To determine at which strain along [001] under uniaxial stress the minimum direct gap of Si7Ge (Pm) comes to 0.42 eV (within 0.02 eV), we performed a series of r2SCAN calculations with GPAW. Runs can be carried out only at -2.4, -1.2, 0, +1.2 and +2.4 %, with no intermediate settings.

At +2.4 %, the initial run returns 0.69 eV. With the first run placed at one end of the range of settings and its result too high, all remaining candidates lie on a single side. Among them, +1.2 % comes next, and it gives 0.65 eV. This moves toward the target without reaching it, and the next run, further on at 0 %, yields 0.60 eV. The last step went in the right direction but not far enough, so we continued further to -1.2 %, which gives 0.43 eV. The value is within the tolerance, which ends the search.